Among 14 crystals that contain tantalum, I searched for one with a Debye temperature within 20.00 K of 369.63 K, calculating the candidates one at a time with PET-MAD-S 1.6 in UPET. Below, each candidate is listed with its known mean atomic mass.

| candidate | structure | mean atomic mass (u) |
|---|---|---|
| TaNb2VN4 | Pmm2 | 59.2 |
| TaNb5P6 | Cm | 69.3 |
| HfTaW2N4 | Cm | 97.9 |
| Ta2Br | C2/m | 147.3 |
| TaSi4C5 | Imm2 | 35.3 |
| Ti3TaC4 | Pm-3m | 46.6 |
| Ta4As3P | C2 | 122.4 |
| ZrTaN2 | C2/m | 75.0 |
| Zr3TaC4 | Pm-3m | 62.8 |
| TaAl3 | I4/mmm | 65.5 |
| TaVRu2 | P4/mmm | 108.5 |
| TaN | wurtzite | 97.5 |
| TaV3C4 | Pm-3m | 47.7 |
| Ta3WC4 | Pm-3m | 96.8 |

For crystals that contain tantalum, earlier results indicate that a higher mean atomic mass mostly goes with a smaller value of Debye temperature, and I chose the candidates with this in mind.

My first calculation was for ZrTaN2. The result is 592.53 K.

The result lies above the target, so the next candidate was Ta4As3P, with a higher mean atomic mass of 122.4 u. Its result is 366.73 K.

After two runs, Ta4As3P meets the target with 366.73 K.